A wanted mean nearest-neighbour distance and where to find it among crystals that contain copper

The question is which of 12 crystals that contain copper has a mean nearest-neighbour distance of 2.504 Å within 0.003 Å. To answer it, we calculate the mean nearest-neighbour distance with MEAM in LAMMPS, taking the candidates one by one. The mean atomic mass of each candidate is known beforehand and is listed below.

```
candidate,mean atomic mass (u)
Cu5Pt (Cmmm),85
CuPd3 (Cu3Au type),96
NiCu (Fdd2),61
Ni3Cu (I4/mmm),60
Cu5Pd (C2/m),71
NiCu4 (R-3m),63
CoCu3 (Cmcm),62
CoCu (Imma),61
Cu2Pt (P-3m1),107
CoCu2 (C2/m),62
NiCu5 (C2/m),63
Co7Cu (P4/mmm),60
```

Since earlier results for crystals that contain copper mostly pair a higher mean atomic mass with a larger mean nearest-neighbour distance, we can use the mean atomic mass to steer the search among these candidates. Our first choice is Cu5Pd, for which we obtain 2.541 Å. This is too high, so a crystal with a lower mean atomic mass is chosen next: Co7Cu, with a mean atomic mass of 60 u. It gives 2.498 Å. Since the value is too low, the search turns to a higher mean atomic mass, choosing CoCu2 (62 u). It gives 2.516 Å. As the last result is too high, we pick NiCu, whose mean atomic mass of 61 u is lower, and find 2.505 Å. Since this is within the tolerance of the target, this crystal is the one we were looking for.